Using Quantum ESPRESSO 7.5 with PBEsol, we locate the biaxial strain in the (111) plane at which BN (zinc blende) reaches a phonon-limited hole mobility at 300 K in the strained plane of 536.7 cm²/(V s) to within 30.0 cm²/(V s). For the mobility, the bands were fitted to HSE06 in VASP, and the electron–phonon couplings come from a GGA in Quantum ESPRESSO. The available settings are limited to -2, -1, 0, +1 and +2 %.

We start at 0 % and obtain 343.6 cm²/(V s). The value falls short of the target. To find the direction, we run a second calculation at +1 %, which gives 219.9 cm²/(V s). The last two runs define a straight line that meets the target at about -1.6 %. We therefore calculate at -2 %, the nearest option, which gives 717.9 cm²/(V s). From a straight line through the two most recent runs, the target lies at roughly -0.9 %. At -1 %, the closest available setting, we find 552.0 cm²/(V s). This value is within the tolerance, which ends the search.